## Tuning the strain normal to the plane of Sb2Te2Se (R-3m) by varying the biaxial strain in the (0001) plane

Runs with PBE+D3(BJ) in Quantum ESPRESSO 7.5 were used to locate the biaxial strain in the (0001) plane at which the strain normal to the plane of Sb2Te2Se (R-3m) equals -1.84 % to within 0.20 %. The set of possible settings is fixed: -1.6, -0.8, +0.8 and +1.6 %.

Starting at -0.8 %, the result is 0.89 %. So far the value is too high. The next setting follows from the fact that a crystal that is stretched in a plane usually gets thinner across it, which points to +0.8 %. Its result is -0.78 %. A linear estimate from the last two points puts the target near +1.82 %. The closest setting that can be run is +1.6 %, and it gives -1.72 %. This is close enough to -1.84 %, and the search ends after three runs.

The runs from the description above, listed in the order they were done:

| strain (%) | normal strain (%) |
|---|---|
| -0.8 | 0.89 |
| 0.8 | -0.78 |
| 1.6 | -1.72 |